# Searching over the strain along [001] under uniaxial stress for a chosen band gap of SiGeSn2O8 (Cmmm)

At what strain along [001] under uniaxial stress does SiGeSn2O8 (Cmmm) get a band gap of 1.435 eV, within 0.010 eV? Calculations with WC in Quantum ESPRESSO answer that. Structures came from an earlier relaxation with PBEsol. The available runs are at -2.4, -1.2, 0, +1.2 and +2.4 %, and computing at any other setting was not possible.

First try: 0 %, which gives 1.364 eV. The result falls short, but one point can't tell which way to move. At +2.4 %, the second run gives 1.222 eV. Drawing a straight line through the last two points puts the target near -1.2 %. At -1.2 %, the closest setting available, the result is 1.434 eV. Done: -1.2 % gives 1.434 eV, close enough to 1.435 eV, after three runs.